Exercise: at which biaxial strain in its plane does the band gap of Bi2Sb4Te9 (single layer) reach 0.561 eV, within 0.020 eV? We answer this with calculations using PBE in GPAW with local orbitals. The allowed settings are -2, -1, 0, +1 and +2 %. We cannot run a calculation at any other setting.

The first run is at 0 %. It gives 0.752 eV. The value is above the target. We do not yet know the direction. A second run at -2 % gives 0.946 eV. Fit a straight line to the last two points. The target falls at about +2.0 %. So the next run is at +2 %. It gives 0.563 eV. That is within the tolerance, and no further run is needed.